Among 10 crystals that contain aluminium, a crystal with a Young's modulus of 84 GPa, within 7 GPa, was sought by calculating the Young's modulus of one candidate after another with PET-OMat-S in UPET 0.3.1.

Earlier calculations give the formation energy for each candidate, as shown below.

| candidate | structure | formation energy (eV/atom) |
|---|---|---|
| Al2GaInSb4 | Pm | -0.122 |
| Al3NiRhIr | P4mm | -0.886 |
| Al5GaIn2 | Fmmm | 0.121 |
| TaAlGa2 | I-4m2 | -0.237 |
| Al2Ga3Sb3AsP | Cm | -0.236 |
| Al5Cu3Ag2 | C2/m | -0.118 |
| AlGa2PN2 | I-4m2 | -0.584 |
| TiAlCoNi | Pmmm | -0.511 |
| AlGaInTe2S2 | Pm | -0.403 |
| Al4PN3 | R3m | -1.010 |

Earlier results for crystals that contain aluminium show that those with a higher formation energy mostly have a lower Young's modulus, and this trend guided the choice. The first candidate is AlGa2PN2, whose Young's modulus comes out as 178 GPa. Too high a value calls for a higher formation energy, so Al2GaInSb4, with -0.122 eV/atom, follows and gives 61 GPa. From the last two results, a linear estimate points to a formation energy of about -0.213 eV/atom. Among the crystals not yet calculated, Al2Ga3Sb3AsP lies nearest, at -0.236 eV/atom, and gives 82 GPa. Its result meets the target of 84 GPa within the tolerance, which identifies it as the crystal sought.